Screening point defects in crystals that contain zinc for a target defect formation energy

Among 15 point defects in crystals that contain zinc, we look for a defect formation energy of 2.123 eV. Anything within 0.200 eV will do. The defect formation energy comes from PET-MAD-S 1.6 calculations in UPET 0.3.1, done for one candidate after another. The table below lists the maximum shift of a host atom for each candidate. These values come from earlier calculations.

| candidate | crystal structure | defect | max. shift of a host atom (Å) |
|---|---|---|---|
| Zn3CdSeS3 | P3m1 | Se-on-S antisite (next to 3 Cd and 1 Zn), +3% biaxial strain in the (0001) plane, cell of 32 atoms | 0.08 |
| Cu2ZnSnS4 | I-4 | Cu vacancy (site 1 of 2), cell of 31 atoms | 0.07 |
| Zn2TeS | R3m | Zn vacancy (next to 3 S and 1 Te), cell of 27 atoms | 0.22 |
| KLaZnH6 | P3m1 | La vacancy, cell of 53 atoms | 0.31 |
| CdZnS2 | R3m | S vacancy (next to 3 Cd and 1 Zn), cell of 27 atoms | 0.60 |
| Mg2Zn2SeS3 | P3m1 | Mg-on-Zn antisite (next to 1 S and 3 Se), cell of 32 atoms | 0.11 |
| Mg2ZnAg | Heusler | Mg-on-Zn antisite, cell of 32 atoms | 0.10 |
| SrZn2P2 | P-3m1 | Zn interstitial, cell of 31 atoms | 0.12 |
| Zn5TeSe3S | Imm2 | Se vacancy (site 2 of 3), cell of 29 atoms | 0.77 |
| ZnAgPt2 | Pmmm | Zn vacancy, +1% biaxial strain in the (100) plane, cell of 31 atoms | 0.12 |
| Mg5ZnCdSe7 | Imm2 | Mg vacancy (site 3 of 5), cell of 27 atoms | 0.20 |
| ZnCu | R-3m | Cu vacancy, cell of 31 atoms | 0.05 |
| ZnAg6Sn | Pmm2 | Ag-on-Sn antisite, cell of 32 atoms | 0.04 |
| ZnS | zinc blende | S-on-Zn antisite, cell of 32 atoms | 0.15 |
| Cu2ZnSnSe4 | I-4 | Cu vacancy (site 2 of 2), cell of 31 atoms | 0.08 |

Among point defects in crystals that contain zinc, a larger maximum shift of a host atom mostly goes with a higher defect formation energy. This guides our choice.

1. Candidate one is the S-on-Zn antisite in ZnS, with a result of 6.723 eV.
2. Above the target, so the next candidate should have a smaller maximum shift of a host atom. The Ag-on-Sn antisite in ZnAg6Sn, at 0.04 Å, gives 0.008 eV.
3. Draw a straight line through the last two results. It puts the target at a maximum shift of a host atom of about 0.07 Å. Of the candidates left, the Cu vacancy in Cu2ZnSnS4 comes nearest, at 0.07 Å. It gives 0.682 eV.
4. To bring the value up, the next candidate has a larger maximum shift of a host atom: the Zn interstitial in SrZn2P2 (0.12 Å). The result is 2.227 eV.

We have found the crystal we were looking for. The search is over.